**Which of the films with (11-20) faces has the wanted electron affinity**

I was looking for one among 13 films with (11-20) faces with an electron affinity of 4.97 eV, to within 0.06 eV. Each candidate was calculated in turn in GPAW using LDA. All structures had been relaxed with PBE first, and the calculations here were done on those.

The table below lists the band gap of each candidate, taken from earlier calculations.

\begin{tabular}{lrrr}
\hline
candidate & crystal structure & film & band gap (eV) \\
\hline
ZnHg2SeS2(11-20) & P3m1 & 8.3 Å & 0.921 \\
Ga2PN(11-20) & P3m1 & 3.6 Å & 2.200 \\
MgCdTe2(11-20) & R3m & 7.0 Å & 1.752 \\
AlGaSbAs(11-20) & R3m & 10.6 Å & 0.531 \\
CdHgAsI(11-20) & R3m & 9.2 Å & 1.072 \\
InAlSb2(11-20) & R3m & 9.1 Å & 0.864 \\
AlGaPN(11-20) & P3m1 & 10.6 Å & 0.328 \\
CuSi2P3(11-20) & P3m1 & 3.8 Å & 0.819 \\
CaCN2(11-20) & R-3m & 9.3 Å & 2.741 \\
SiGe4Sn(11-20) & P3m1 & 8.3 Å, H-capped & 0.834 \\
ZnCd2Te3(11-20) & P3m1 & 9.2 Å & 1.372 \\
SnGeSiC(11-20) & P3m1 & 3.7 Å & 0.727 \\
CdHgSeS(11-20) & – & 8 Å, Se at the surface & 0.939 \\
\hline
\end{tabular}

For films with (11-20) faces, a larger band gap had mostly gone with a smaller electron affinity in earlier results. I chose candidates with that in mind.

The first candidate was ZnCd2Te3(11-20), and its electron affinity came out as 4.14 eV. Too low, so I moved to a smaller band gap and tried CuSi2P3(11-20), whose band gap is 0.819 eV. The result was 4.52 eV. That was too low, so I took a crystal with a smaller band gap next: AlGaSbAs(11-20), with a band gap of 0.531 eV. It gave 4.54 eV. The result fell short, so the next pick was AlGaPN(11-20), which has a smaller band gap (0.328 eV). That gave 4.91 eV. That matched the target of 4.97 eV within the tolerance, which made this crystal the answer.